The question is simple: for which biaxial strain in the (110) plane does the volume per atom of PbF2 (fluorite) come to 17.94 Å³, within a margin of 0.03 Å³? Calculations with MACE-MPA-0 in MACE 0.3.16 supply the answer. Only certain settings are open to the calculations here, namely -1.6, -0.8, 0, +0.8 and +1.6 %.

The first run, at 0 %, gives 18.10 Å³. So far the value is too high. Since stretching a crystal usually gives it more volume, the next setting to try is -0.8 %, which gives 17.95 Å³. That lies within the tolerance, and no further runs are needed.